For BaTeSe (Fmmm), I searched for the biaxial strain in the (010) plane that sets its band gap to 0.362 eV, within 0.006 eV, using PBEsol in VASP. I could only run the calculations at -1, -0.5, 0, +0.5 and +1 %, so the answer has to come from those settings.

I started at 0 % and got 0.321 eV.
Too low, but a single run does not show which way the value moves. A second run at -1 % gives 0.376 eV.
-1 % and 0 % lie on either side of the target, so -0.5 % is the natural next step. It gives 0.346 eV.
No available setting meets the target of 0.362 eV within the tolerance. It sits between the results for -1 % and -0.5 %, which are neighbours, and the nearer one is -1 % at 0.376 eV. Interpolating linearly between the two puts the target at about -0.77 %.